The task was to set the biaxial strain in the (0001) plane so that Al2GaAs2P (P3m1) had a mean nearest-neighbour distance of 2.414 Å, within 0.001 Å. Calculations with GFN1-xTB in tblite 0.8.0 answered it. Runs were possible only at -1, 0, +1 and +2 %.

First we tried +1 %. That gave 2.423 Å. So far the result was too high. It is known that stretching a crystal usually moves its atoms apart. That pointed to 0 % as the next setting. The run gave 2.414 Å. The target was 2.414 Å, and this result fell within the tolerance. The search ended.